## Tuning the mean nearest-neighbour distance of In2TeSe (single layer) by biaxial strain in its plane

Runs with PBE in GPAW determine at which biaxial strain in its plane the mean nearest-neighbour distance of In2TeSe (single layer) comes to 2.7799 Å, within 0.0020 Å. Runs are possible only at the following settings: -2, -1, 0, +1 and +2 %.

The search starts at 0 %, with a result of 2.7710 Å. So far the result is too low, and because stretching a crystal usually moves its atoms apart, the search moves to +1 %: 2.7799 Å. This meets the target within the tolerance. The search ends after two runs.